The search concerned 17 crystals of space group P4/mmm. A formation energy of -3.20 eV/atom, with a tolerance of 0.10 eV/atom, was to be found, and the candidates were calculated one at a time at the LDA level with VASP 6.6.1. The candidates are listed below together with their mean nearest-neighbour distance, taken from earlier calculations.

```
candidate    mean nearest-neighbour distance (Å)
Cd2SeS                                    2.7341
Mg4Bi2Se                                  2.8474
Ba2ScTaO6                                 2.1529
Sc2HfFe                                   2.7221
TlAg                                      3.0161
Ga2IrRu                                   2.5702
Ba2LaTaO6                                 2.2535
RhW                                       2.7080
BaSrTiSnO6                                2.1290
Al8Co3Ni4Rh                               2.4506
TiAl                                      2.7678
CuRu7                                     2.5643
Co2AgMo                                   2.5498
Ti2Fe4SnC                                 2.3973
Ta3Co2Cu                                  2.6279
Al2CoRh                                   2.4729
Al4CoNi2Ag                                2.4851
```

Among crystals of space group P4/mmm, a larger mean nearest-neighbour distance has mostly been found together with a higher formation energy in earlier results. The choice of the next candidate is guided by this. For Mg4Bi2Se, calculated first, the result was -0.27 eV/atom. The value exceeds the target. Accordingly, Ba2LaTaO6, whose mean nearest-neighbour distance is smaller at 2.2535 Å, was calculated next and yielded -3.19 eV/atom. This crystal meets the tolerance and is recorded as the result of the search, which required two runs.